## Which pressure gives C4S3Cl4 (P-1) the wanted effective electron mass

The question is at which pressure the effective electron mass of C4S3Cl4 (P-1) reaches 1.702 mₑ, within 0.050 mₑ. I answered it with r2SCAN+D3(BJ) calculations in VASP 6.6.1. We can only run the calculations at 0, 1.5, 3 and 4.5 GPa.

I started at 0 GPa, which gives 2.178 mₑ.

With the first run at the limit of the range giving a value that was too high, every remaining setting lies on one side of it. Next in line was 3 GPa, which gave 1.428 mₑ.

A linear estimate through the last two runs gives about 1.9 GPa. 1.5 GPa is the nearest setting there, with 1.700 mₑ.

The result is within the tolerance. The search is finished after three runs.